Search over biaxial strain in the (0001) plane for a wanted Fermi velocity of RhRu3 (P-6m2)

At which biaxial strain in the (0001) plane does the Fermi velocity of RhRu3 (P-6m2) reach 5.187 ×10⁵ m/s within 0.006 ×10⁵ m/s? Determined by calculations with PBE in the unnamed plane-wave code. Runs are possible only at -1.5, -1, -0.5 and 0 %.

At -0.5 %: 5.233 ×10⁵ m/s.

The value is too high, and the direction is not yet known. A second run at 0 % gives 5.189 ×10⁵ m/s. The search is complete after two runs, as this result lies within tolerance.